Our task is to locate the pressure that brings the lattice parameter c of GeSn3O8 (I-42m) to 10.373 Å, within 0.020 Å, by means of SevenNet-l3i5 calculations in SevenNet. The admissible settings for a run are 0, 5, 10 and 15 GPa. No other values can be treated.

We begin at 10 GPa, which yields 10.477 Å. We know from physics that pressure usually shortens the lattice parameters. With the present value too high, the appropriate next setting is 15 GPa, and the calculation there gives 10.360 Å. This agrees with the target within the tolerance, and the search concludes.